This search looked for the strain along [0001] under uniaxial stress that gave InAlSb2 (R3m) a volume per atom of 32.817 Å³, within 0.030 Å³. The volume per atom was calculated with PBE, using CP2K. Because runs were possible at -3, -2, -1 and 0 % only, the search was restricted to this set of settings.

I started at 0 %, which gave 33.360 Å³. At this point the value was too high. From physics, stretching a crystal usually gives it more volume. Following this, -1 % was run next and gave 33.172 Å³. From a straight line through the two most recent runs, the target lay at about -2.9 %. The next run was made at -3 %, the nearest available setting, and gave 32.812 Å³. As this was close enough to 32.817 Å³, the search was finished.